The question is which biaxial strain in the (110) plane brings the band gap of Si (diamond) to 0.34 eV, within 0.01 eV. Calculations with PBEsol in VASP 6.6.1 answer it. The available settings are 0, +0.75, +1.5 and +2.25 %. No others can be run.

The search starts at 0 %. The result is 0.46 eV. The first setting lay at the edge of the range. The resulting value was too high. The search could only continue in one direction. It continued with +0.75 %. The value there is 0.40 eV.

A straight line through the last two results points to roughly +1.50 %. The next run uses +1.5 %, the nearest setting. It yields 0.34 eV. The value falls inside the tolerance. The search took three runs in all.